The task is to find the biaxial strain in the (0001) plane at which Cd2AsCl (P3m1) has a density of 4.485 g/cm³, within 0.010 g/cm³, using PW91 calculations in VASP 6.6.1. Here the choice is restricted: a run can be set up at -2.4, -1.2, 0, +1.2 and +2.4 %, but nowhere else.

The search opens at 0 %, with a result of 4.515 g/cm³.

It is well established that stretching a crystal usually lowers its density. Given that the current value is too high, +1.2 % is the natural next choice, and it yields 4.465 g/cm³.

No available setting hits the target. Between the neighbouring settings 0 % and +1.2 %, the results bracket 4.485 g/cm³ without either being close enough. Of the pair, +1.2 % comes nearest, at 4.465 g/cm³. Drawing a straight line between the two results suggests the target would be met at about +0.7 %.